**The share of S replaced by Se at which AlAgS2 (P3m1) reaches a desired maximum gap near the Fermi level**

This search asks which share of S replaced by Se gives AlAgS2 (P3m1) a maximum gap near the Fermi level of 1.71 eV, to within 0.03 eV. Each step is a PBEsol calculation in the unnamed code. Each candidate setting must come from this list: 0, 5.56, 12.5 and 25 %.

Starting at 25 %, we get 1.23 eV.

No setting lies past the first one, and that first run gives a value that is too low. The search therefore turns to the remaining side and tries 5.56 %, which produces 1.69 eV. The value falls inside the tolerance around the target, which ends the search after two runs.